**Selection of a crystal by volume per atom from crystals that contain scandium**

Target: a volume per atom of 12.9 Å³, within 0.1 Å³. Candidates: 11 crystals that contain scandium. Method: TPSS in VASP, one candidate per run. For each candidate, the mean atomic mass is known in advance. The table lists it.

| candidate | structure | mean atomic mass (u) |
|---|---|---|
| ScAlO3 | R3m | 24 |
| ScTaGe2O6 | Fm-3m | 47 |
| Sc3AlO6 | R3 | 26 |
| YSc2InN4 | R-3m | 44 |
| ScGaO3 | R32 | 33 |
| ScTaPb2O6 | Fm-3m | 74 |
| ScZnInC2 | P-4m2 | 50 |
| ScTaSn2O6 | Fm-3m | 56 |
| ScGa3O6 | Cm | 35 |
| ScNbPb2O6 | Pmm2 | 65 |
| Sc5InN6 | P2/m | 35 |

Among crystals that contain scandium, a higher mean atomic mass has mostly gone with a larger volume per atom in earlier results. The search uses this as a guide.

1. For ScGa3O6, the first candidate, the volume per atom is 11.4 Å³.
2. The value is too low. The candidate ScZnInC2 has a higher mean atomic mass, 50 u, and its result is 15.5 Å³.
3. By a linear estimate, the target corresponds to a mean atomic mass of about 40 u. Among the remaining crystals, YSc2InN4 at 44 u is closest. It gives 12.6 Å³.
4. Fitting a straight line to the last two points places the target near a mean atomic mass of 45 u. ScTaGe2O6, with 47 u, is nearest among those left and yields 12.9 Å³.

ScTaGe2O6 meets the target of 12.9 Å³ with 12.9 Å³, after four runs.